**A search among crystals that contain cadmium for a prescribed effective hole mass**

Using ABINIT at the PBEsol level, we calculate the effective hole mass of 9 crystals that contain cadmium one at a time until a value of 0.334 mₑ, within 0.006 mₑ, is found. The minimum direct gap of each candidate, known from earlier calculations, is listed below.

```
candidate   structure  minimum direct gap (eV)
Cd4SeS3            Pm                    0.830
Zn3CdSe2S2       P3m1                    1.230
Mg2ZnCdSe4       P3m1                    1.197
Li2CdSiO4        C2/m                    2.681
Zn3CdSeS3        P3m1                    1.298
MgCd5Se4S2       P3m1                    0.755
Cd2TeSe        Pmn2_1                    0.313
Zn3Cd3SeS5       P3m1                    1.109
Zn2CdSe2S       I-4m2                    1.019
```

The choice of candidates is guided by the observation, from earlier results for crystals that contain cadmium, that a larger minimum direct gap tends to coincide with a larger effective hole mass. The initial calculation, for Mg2ZnCdSe4, returns an effective hole mass of 0.375 mₑ. With the value too high, a smaller minimum direct gap is sought, and Zn3Cd3SeS5 (1.109 eV) is selected. It returns 0.334 mₑ. The result agrees with 0.334 mₑ within the tolerance, so this crystal is the one sought.